Sought is the biaxial strain in the (11-20) plane at which CdCu2Sn (P-6m2) has a density of 7.700 g/cm³, within 0.004 g/cm³. Calculations with PBE in VASP are used. Runs are restricted to -1.2, 0, +1.2 and +2.4 %, and no other settings can be used.

At 0 %, a value of 7.734 g/cm³ is obtained. It is known that stretching a crystal usually lowers its density. With the current value too high, +2.4 % was therefore chosen next, and 7.689 g/cm³ was obtained. The target lies between the results at 0 % and +2.4 %, so +1.2 % is tried next. It gives 7.699 g/cm³. Since the target is reached within the tolerance, the search is complete. Interpolation between the runs places exactly 7.700 g/cm³ at about +1.17 %.

For reference, the runs are tabulated below in the order of execution.

| strain (%) | density (g/cm³) |
|---|---|
| 0 | 7.734 |
| 2.4 | 7.689 |
| 1.2 | 7.699 |